Which of 9 crystals that contain tin has a volume per atom of 28.16 Å³, within 0.60 Å³? The volume per atom is calculated for one candidate at a time, with PBE in VASP. Below, the mean atomic mass, already known for every candidate, is listed.

```
candidate         structure  mean atomic mass (u)
NbSnSe4                C2/m                 87.92
LiSn2                  Pbam                 81.45
SnTe                  Fd-3m                123.16
GaSnP                  P6mm                 73.14
TlSnCl3    cubic perovskite                 85.89
RbSnTe               P4/nmm                110.59
AgSn2SeI3              Cmmm                114.99
Nb2Sn2S              I4/mmm                 91.06
RbSn2           cubic Laves                107.63
```

For crystals that contain tin, earlier results indicate that the mean atomic mass and the volume per atom mostly rise together. Candidates were therefore chosen on this basis.

The calculation for the first candidate, AgSn2SeI3, yields 44.19 Å³. A crystal with a lower mean atomic mass is required, as the last value is too high. LiSn2, whose mean atomic mass is 81.45 u, yields 24.61 Å³. A straight line through the last two results puts the target at a mean atomic mass of about 87.53 u. Of the remaining candidates, NbSnSe4 comes closest with 87.92 u, and it gives 28.20 Å³. The target of 28.16 Å³ is matched within the tolerance by this crystal, and the search was closed after three runs.